We look for the pressure at which La (P6_3/mmc) has a density of 6.57 g/cm³, within 0.02 g/cm³, using PBE in Quantum ESPRESSO. We can run the calculations at 0, 0.5, 1 and 1.5 GPa, and at no other settings.

Our first run is at 0.5 GPa. It yields 6.34 g/cm³. Because pressure raises the density, a value that is too low calls for 1 GPa next. This run gives 6.46 g/cm³. A straight line through the two latest results hits the target at about 1.46 GPa. The closest setting is 1.5 GPa, with a result of 6.57 g/cm³. This meets the target of 6.57 g/cm³ within the tolerance, so no further runs are needed. In total the search took three runs.